Which of these 12 crystals that contain platinum reaches a mean nearest-neighbour distance of 2.6618 Å? A miss of up to 0.0100 Å is allowed. We compute the mean nearest-neighbour distance of one candidate after another, using RPBE in GPAW 26.7.0.

The mean atomic mass is already known for every candidate. It is listed below.

```json
[
  {"candidate": "HfPt", "structure": "CsCl type", "mean atomic mass (u)": 186.79},
  {"candidate": "PtBi", "structure": "NiAs type", "mean atomic mass (u)": 202.03},
  {"candidate": "NbNiPt", "structure": "Imm2", "mean atomic mass (u)": 115.56},
  {"candidate": "LiPt7", "structure": "Fm-3m", "mean atomic mass (u)": 171.56},
  {"candidate": "NiPtMo", "structure": "Imm2", "mean atomic mass (u)": 116.57},
  {"candidate": "YPtBi", "structure": "half-Heusler", "mean atomic mass (u)": 164.32},
  {"candidate": "HfPtSi", "structure": "half-Heusler", "mean atomic mass (u)": 133.89},
  {"candidate": "NiPtSi2", "structure": "P4mm", "mean atomic mass (u)": 77.49},
  {"candidate": "PtSn", "structure": "NiAs type", "mean atomic mass (u)": 156.90},
  {"candidate": "Al2Pt", "structure": "antifluorite", "mean atomic mass (u)": 83.01},
  {"candidate": "PtPb", "structure": "NiAs type", "mean atomic mass (u)": 201.14},
  {"candidate": "FePt", "structure": "CsCl type", "mean atomic mass (u)": 125.46}
]
```

For crystals that contain platinum, earlier results link mean atomic mass and mean nearest-neighbour distance. Where the mean atomic mass is higher, the mean nearest-neighbour distance is mostly larger too. That steers the search.

1. First up is PtPb, with a result of 2.8514 Å.
2. That is too high. So we pick a crystal with a lower mean atomic mass: PtSn, whose mean atomic mass is 156.90 u. It gives 2.7847 Å.
3. This is above the target. Next comes FePt, whose mean atomic mass is lower: 125.46 u. It gives 2.6735 Å.
4. A straight line through the last two results puts the target at a mean atomic mass of about 122.15 u. Of the candidates left, NiPtMo comes nearest, at 116.57 u, and it gave 2.6652 Å.

That is the crystal we wanted. It took four runs.